### Search over pressure for a specified volume per atom of Re3B (Cmcm)

This memo sets out a search for the pressure giving Re3B (Cmcm) a volume per atom of 12.589 Å³ within 0.020 Å³, using PET-OMat-S calculations in UPET 0.3.1. For this study, calculations are possible at 0, 3, 6 and 9 GPa and at no other setting.

The first run, at 6 GPa, gives 12.380 Å³. The result stands too low, and pressure lowers the volume per atom. On that basis 3 GPa is chosen next and gives 12.481 Å³. Drawing a straight line through the two most recent results puts the target near -0.2 GPa. At 0 GPa, the closest available setting, the result is 12.587 Å³. This is within tolerance of the target, so the search ends after three runs.